## Target volume per atom for SiC (zinc blende): a search over biaxial strain in the (110) plane

This workflow looks for the biaxial strain in the (110) plane that brings the volume per atom of SiC (zinc blende) to 10.73 Å³, allowing a deviation of 0.02 Å³, and answers the question with r2SCAN calculations in VASP. No runs can be made between the listed settings, which are 0, +0.75, +1.5 and +2.25 %.

A first calculation at 0 % yields 10.33 Å³. The latest result is too low. The next setting is taken from the side indicated by the fact that stretching a crystal usually gives it more volume, so the search proceeds to +0.75 %, where the value is 10.46 Å³. The linear estimate from the last two runs is about +2.31 %. Taking the nearest available setting, +2.25 %, the calculation gives 10.74 Å³. Since the result falls inside the tolerance, the search is complete after three runs.